It is to be determined at which biaxial strain in the (001) plane the density of Li2TaNbO6 (C2) is 5.375 g/cm³, with a tolerance of 0.020 g/cm³. MACE-MPA-0 calculations in MACE are used for this. Calculations can be carried out only at the following settings: -4.5, -3, -1.5 and 0 %.

A first run was made at -4.5 %, giving 5.522 g/cm³. The result so far is too high. Given that stretching a crystal usually lowers its density, the appropriate next setting is -3 %, and the value obtained with it is 5.366 g/cm³. The value is accepted, since it falls within the tolerance of the target. The search ends after two runs. By interpolation between the runs, a value of exactly 5.375 g/cm³ is expected at about -3.09 %.